Goal: a longitudinal speed of sound of 4.65 km/s, within 0.20 km/s, among 11 crystals that contain chromium. One candidate per run, calculated with r2SCAN in the unnamed code. The table lists the mean nearest-neighbour distance for each candidate, taken from earlier calculations.

```
candidate  structure  mean nearest-neighbour distance (Å)
VCrB4           Pmma                               1.9038
Cr2Pd3Pt3       Fmmm                               2.7482
V2CrFe       Heusler                               2.4810
CrMoCN         P-6m2                               2.0664
Cr2N           P-31m                               1.9070
CrPt4           I4/m                               2.7569
ZnCr2O4     I4_1/amd                               1.9698
MgCr2O4     I4_1/amd                               1.9725
Cr2Al         I4/mmm                               2.4429
Cr3Ge2         P-6m2                               2.3495
Cr2Pd5Pt      I4/mmm                               2.7505
```

Within crystals that contain chromium, candidates with a larger mean nearest-neighbour distance have mostly shown a lower longitudinal speed of sound in earlier results, which directs the selection. Run 1: Cr2Al, giving 7.76 km/s. This is too high, so the next candidate has a larger mean nearest-neighbour distance: CrPt4, with 2.7569 Å. It gives 4.22 km/s. The last two results give a linear estimate of about 2.7188 Å for the mean nearest-neighbour distance, so Cr2Pd3Pt3, at 2.7482 Å, is next. It gives 4.59 km/s. This crystal is the match, found after three runs.